We are looking for a crystal with a minimum direct gap of 1.49 eV, within 0.08 eV, among 10 crystals of three elements. The minimum direct gap of each candidate is calculated with PBE in VASP, one by one.

Previous calculations provide a starting point: the formation energy of each candidate, shown here.

| candidate | structure | formation energy (eV/atom) |
|---|---|---|
| Na3AsS4 | P-42_1c | -0.760 |
| ScInO3 | R32 | -2.519 |
| WMoO6 | Cmm2 | -2.070 |
| Zn5Ge3O8 | Pm | -1.229 |
| NbAsO5 | P4/nmm | -1.931 |
| SrMn2O4 | Fddd | -2.053 |
| Mg2ZnO3 | Immm | -2.256 |
| PClF4 | P4/nmm | -1.921 |
| Rb2Hf2O5 | P4/mmm | -2.767 |
| NaSbSe2 | R-3m | -0.640 |

Past results for crystals of three elements point the way, since a higher formation energy in these crystals has mostly come with a smaller minimum direct gap. We start with Rb2Hf2O5, which comes out at 1.95 eV. That is too high, so the next pick has a higher formation energy: Mg2ZnO3, at -2.256 eV/atom. It gives 3.29 eV. With Mg2ZnO3, the value moved away from the target rather than toward it. The formation energy is a guide, not the whole answer, so we carry on. Since the value is above the target, the next candidate has a higher formation energy: Na3AsS4 at -0.760 eV/atom, giving 1.51 eV. With this result, the search is over: this is the crystal we wanted, found after three runs.